Using EAM in LAMMPS 22 Jul 2025, we looked for the pressure at which the lattice parameter a of Au (fcc) comes to 4.067 Å, allowing a deviation of 0.004 Å. Calculations are available only at 0, 3, 6 and 12 GPa, so the answer is limited to these settings.

At 3 GPa, the starting point, the result is 4.047 Å. The value so far is too low, and since pressure usually shortens the lattice parameters, the next run moved to 0 GPa, which gave 4.069 Å. This lies within the tolerance around the target of 4.067 Å, so the search ends after two runs. By interpolation between the runs, 4.067 Å itself corresponds to about 0.27 GPa.